A crystal with a chosen density among crystals with the fluorite structure that contain silicon

Which of these 12 crystals with the fluorite structure that contain silicon comes to a density of 4.82 g/cm³, within 0.20 g/cm³? Each is calculated in turn with PET-OMAD-S using UPET.

Each candidate's mean atomic mass is already available, as listed here.

| candidate | mean atomic mass (u) |
|---|---|
| FeSi2 | 37.34 |
| RuSi2 | 52.41 |
| MoSi2 | 50.71 |
| CoSi2 | 38.37 |
| PdSi2 | 54.20 |
| NiSi2 | 38.29 |
| SiO2 | 20.03 |
| SiGe2 | 57.78 |
| TaSi2 | 79.04 |
| IrSi2 | 82.80 |
| PtSi2 | 83.75 |
| TiSi2 | 34.68 |

Earlier results for crystals with the fluorite structure that contain silicon show that those with a higher mean atomic mass mostly have a higher density. This guides the choice among the candidates.

First comes CoSi2, whose density is 5.10 g/cm³.

The result is above the target. We turn to TiSi2, whose mean atomic mass is lower at 34.68 u, and obtain 3.45 g/cm³.

Since the value falls short of the target, NiSi2 follows, with a higher mean atomic mass of 38.29 u. It yields 4.86 g/cm³.

After three runs, NiSi2 gives 4.86 g/cm³ and meets the target.